There are 11 crystals of space group Fm-3m to choose from. We want one whose Fermi velocity is 3.02 ×10⁵ m/s, to within 0.40 ×10⁵ m/s. The Fermi velocity is calculated for each candidate in turn, with VASP 6.6.1 at the SCAN level.

Each candidate comes with a known mean atomic mass, shown here.

```
candidate  mean atomic mass (u)
Li3La                     39.93
Ni3Sn                     73.70
Li3Cd                     33.31
Ag3Sn                    110.58
GaFe3                     59.31
Pd3Sn                    109.49
Fe3Si                     48.91
Cu3Sn                     77.34
Ag3Au                    130.15
AlFe3                     48.63
Li3Au                     54.45
```

Earlier results for crystals of space group Fm-3m show a trend. Those with a higher mean atomic mass mostly have a higher Fermi velocity. We use this to guide the choice.

1. The search begins with Ni3Sn, which gives 4.89 ×10⁵ m/s.
2. This is too high. So we pick a crystal with a lower mean atomic mass: GaFe3, at 59.31 u. It gives 2.76 ×10⁵ m/s.

The result is close enough to the target. So this crystal is the one we wanted.